### HfO2 (I4_1/amd): the biaxial strain in the (001) plane at which a target density is reached

For HfO2 (I4_1/amd), the biaxial strain in the (001) plane is to be found at which the density comes to 8.343 g/cm³, with a tolerance of 0.006 g/cm³. The runs are done with MACE-MPA-0+D3(BJ) in MACE. The runs are restricted to -1, -0.5, 0, +0.5 and +1 %.

A first run at 0 % gives 8.291 g/cm³.

Because stretching a crystal usually lowers its density, a value that is too low indicates on which side the next setting should lie. The setting −0.5 % was taken and yielded 8.325 g/cm³.

Since the last step was in the right direction but too small, −1 % is calculated next, yielding 8.357 g/cm³.

The target of 8.343 g/cm³ could not be met within the tolerance. It lies between the results for −1 % and −0.5 %, two neighbouring settings, of which −1 % comes closer with 8.357 g/cm³. Interpolating linearly between the two results, 8.343 g/cm³ is reached at about −0.78 %.